This section identifies which of 13 crystals that contain sodium has a Young's modulus of 279.4 GPa, within 10.0 GPa. We calculated candidates one by one with r2SCAN in the unnamed code. Earlier calculations give the formation energy of every candidate. These values are listed below.

| candidate | structure | formation energy (eV/atom) |
|---|---|---|
| Na2HgSI | P4/mmm | -0.98 |
| NaLi2TlTe3 | P4/mmm | -0.62 |
| NaNbO3 | cubic perovskite | -2.71 |
| Na2SrCdSb2 | Pmc2_1 | -0.77 |
| KNa2CuO2 | I4mm | -1.23 |
| KNaTa2O6 | P4/mmm | -2.90 |
| Na6BiSb | P-6m2 | -0.54 |
| NaMgF3 | Cmcm | -3.48 |
| Ba3Na3BiP2 | P-6 | -0.95 |
| NaLiNb2O6 | R3 | -2.75 |
| Na2TaNbO6 | P4/mmm | -2.79 |
| NaZnGe | P4/nmm | -0.13 |
| K2Na3Cl5 | I4/mmm | -2.12 |

We guided the choice by a trend seen in earlier results for crystals that contain sodium. Those with a higher formation energy mostly show a lower Young's modulus. K2Na3Cl5 was calculated first. It gives 32.1 GPa. The result falls short of the target. KNaTa2O6, with its lower formation energy of -2.90 eV/atom, gives 313.6 GPa. A straight line through the last two results puts the target at a formation energy of about -2.81 eV/atom. Of the remaining candidates, Na2TaNbO6 comes nearest (-2.79 eV/atom). It gives 294.9 GPa. The result exceeds the target. NaNbO3, with its higher formation energy of -2.71 eV/atom, gives 283.4 GPa. This is the crystal that was sought.